The aim is to find, among 8 crystals that contain manganese, a crystal whose degree of spin polarisation near the Fermi level is 25.15 % within 2.00 %. We use MS2 in GPAW 26.7.0 and calculate one candidate at a time. The crystal structures were relaxed beforehand with PBE. The mean atomic mass is already known for every candidate and is listed below.

| candidate | structure | mean atomic mass (u) |
|---|---|---|
| MnNi2Ge | Heusler | 61.2 |
| MnWB8 | P2/m | 32.5 |
| MnP | Pnma | 43.0 |
| MnNiP | P-62m | 48.2 |
| MnCrB8 | P2/m | 19.3 |
| MnFe | CsCl type | 55.4 |
| LaMn2Si2 | I4/mmm | 61.0 |
| MnRh | CsCl type | 78.9 |

The choice is guided by a trend seen in earlier results for crystals that contain manganese: a higher mean atomic mass mostly means a higher degree of spin polarisation near the Fermi level.

The search begins with MnP. Its calculated degree of spin polarisation near the Fermi level is 53.61 %. We need a lower value, so we choose MnCrB8 with its lower mean atomic mass of 19.3 u. It gives 1.22 %. Linear estimation from the last two results points to a mean atomic mass of about 30.1 u. Next is MnWB8, closest at 32.5 u, giving 7.46 %. The search ends here without a match. Going by the results so far and the rule that guided the search, the crystal we want should have a mean atomic mass between 32.5 u and 43.0 u, but none of the candidates we have not yet tried falls in that range. The closest result was that of MnWB8, at 7.46 %.